## Searching over the biaxial strain in the (0001) plane for a wanted density of C (R-3m)

Our goal is a density of 2.270 g/cm³ for C (R-3m), within 0.005 g/cm³, and the setting we can change is the biaxial strain in the (0001) plane. We find it by running GFN1-xTB calculations in tblite. Only the following settings are open to us for calculations: -0.75, 0, +0.75 and +1.5 %. Any answer must come from one of these.

As a starting point we choose -0.75 %, and the calculation gives 2.363 g/cm³. Let us use what we know from physics. The current value is too high, and stretching a crystal usually lowers its density. That points us toward 0 %, and the calculation gives 2.332 g/cm³. A straight line through the last two runs reaches the target at about +1.50 %. The nearest setting available is +1.5 %, and it gives 2.268 g/cm³. Because this is within the tolerance, the search is finished after three runs.